ZnS (P6_3mc): setting the volume per atom by biaxial strain in the (0001) plane

At which biaxial strain in the (0001) plane does the volume per atom of ZnS (P6_3mc) reach 19.266 Å³, within 0.050 Å³? We answer this with PBEsol calculations in VASP. Only the settings 0, +1.2, +2.4 and +3.6 % are available for runs.

At +1.2 %, the calculation gives 19.555 Å³. Stretching a crystal usually gives it more volume. With the value so far too high, the search continues at 0 %, which yields 19.242 Å³. That is close enough to the target of 19.266 Å³, and no further runs are needed. Exactly 19.266 Å³ would need about +0.09 %, interpolated from the runs.